Biaxial strain in the (100) plane at which Ge (P4_32_12) attains the wanted mean nearest-neighbour distance

For Ge (P4_32_12), the biaxial strain in the (100) plane giving a mean nearest-neighbour distance of 2.504 Å within 0.001 Å is located with Tersoff calculations in LAMMPS. Results can be obtained at -1.5, 0, +1.5 and +3 % and at no intermediate or additional settings.

At -1.5 %, a value of 2.490 Å is obtained. It is known that stretching a crystal usually moves its atoms apart. With the current value too low, +1.5 % was therefore chosen next, and 2.503 Å was obtained. This result lies within the tolerance of the target value, so no further runs were made.